PBEsol calculations in VASP locate the share of La replaced by Pb that gives LaS (rock salt) a bulk modulus of 79 GPa, within 2 GPa. We can run calculations only at 0, 25, 50, 75 and 100 %.

We start at 100 % and obtain 60 GPa. The search opens at the extreme end of the range, and the result there is too low. That leaves settings on one side only. We run 75 % next and obtain 62 GPa. The last step goes the right way but not far enough, so the next run moves on to 25 %. It gives 80 GPa. That meets the target of 79 GPa within the tolerance, and the search stops. Between the calculated points, the value reaches exactly 79 GPa at roughly 27.8 %.

The table below gives the full sequence of runs, in the order in which we made them.

| share replaced (%) | bulk modulus (GPa) |
|---|---|
| 100 | 60 |
| 75 | 62 |
| 25 | 80 |